The objective is to find, among 16 crystals of space group P4/mmm that contain tungsten, a crystal whose transverse speed of sound is 2.05 km/s within 0.06 km/s. Each candidate is calculated separately with PET-OMat-S in UPET 0.3.1. The mean atomic masses of the candidates are known beforehand and are tabulated below.

| candidate | mean atomic mass (u) |
|---|---|
| Ta2PtW | 185 |
| Co6WMo | 79 |
| TiRh2W | 109 |
| TaWCN | 98 |
| Ti2Ru3W | 97 |
| Al5RhWMo | 65 |
| W2TeO9 | 53 |
| Nb3W | 116 |
| Nb5WMo4 | 103 |
| TiNi2W | 87 |
| VAl2Fe4W | 64 |
| Ru3WSi2 | 91 |
| RhW | 143 |
| Rh2WMo | 121 |
| NiW | 121 |
| TaNbW2 | 160 |

Previous results for crystals of space group P4/mmm that contain tungsten suggest that a higher mean atomic mass is mostly accompanied by a lower transverse speed of sound. The next candidate is chosen on this basis.

Starting with NiW, the calculation yields a transverse speed of sound of 2.44 km/s.

With the result too high, a candidate with a higher mean atomic mass is selected, namely RhW at 143 u. It yields 3.02 km/s.

The value for RhW departs from the target in the direction opposite to that expected. Factors other than the mean atomic mass are therefore involved. The search is continued. With the result too high, a candidate with a higher mean atomic mass is selected, namely Ta2PtW at 185 u. It yields 2.07 km/s.

The search is therefore complete, with this crystal as the result after three runs.